The task is to find, among 16 crystals that contain aluminium, one with a volume per atom of 10.2 Å³ ± 0.7 Å³. Candidates are calculated one after another with PBEsol in VASP 6.6.1.

The mean atomic mass of each candidate is already known and is listed below.

```
candidate           mean atomic mass (u)
AlGa3Sb2N2 (Cmm2)                  63.46
Na2AlIn (I-4m2)                    46.95
Lu2AlFeO6 (I4/m)                   52.88
Al6CoCu2Ag (P3m1)                  45.58
AlGaO3 (I4/mcm)                    28.94
Al3Sn (I4/mmm)                     49.91
AlIn5As6 (P3m1)                    87.55
AlCd2AgTe4 (I-42m)                108.76
AlMoC (P31m)                       44.98
Al2Ga4Sb3P3 (P3m1)                 65.92
Sc4AlGa2InN8 (Cm)                  35.82
Al2SbAs2P (Cm)                     59.42
Al3Ga2Sb2As3 (R3m)                 68.87
ScAlSb2O6 (R3m)                    41.15
Al2In5N7 (C2)                      51.87
LiAlO2 (P4/mmm)                    16.48
```

Among crystals that contain aluminium, a higher mean atomic mass has mostly gone together with a larger volume per atom in earlier results. The search uses this as a guide.

Starting with Na2AlIn, the calculated volume per atom is 22.4 Å³.

The value is too high. We move to a lower mean atomic mass and take LiAlO2 (16.48 u), which gives 7.5 Å³.

Assuming a linear relation through the last two results, the target corresponds to a mean atomic mass of about 22.00 u. The remaining candidate closest to this is AlGaO3, with a mean atomic mass of 28.94 u, and it yields 9.4 Å³.

From the last two points, a straight line suggests a mean atomic mass of about 34.19 u. Among those left, Sc4AlGa2InN8 is closest at 35.82 u. Its result is 10.6 Å³.

The result matches the target of 10.2 Å³ within the tolerance, and this crystal is the one sought. The search ends after four runs.